Here we search for the biaxial strain in the (0001) plane that gives Si4GeSnC4 (R3m) a density of 4.41 g/cm³, within 0.01 g/cm³, using SevenNet-0 in SevenNet. Only the settings -0.8, 0, +0.8 and +1.6 % are available for runs.

The first run, at 0 %, gives 4.36 g/cm³. Because stretching a crystal usually lowers its density, a value that is too low points to -0.8 %. That run gives 4.41 g/cm³. That is close enough to 4.41 g/cm³, so we stop.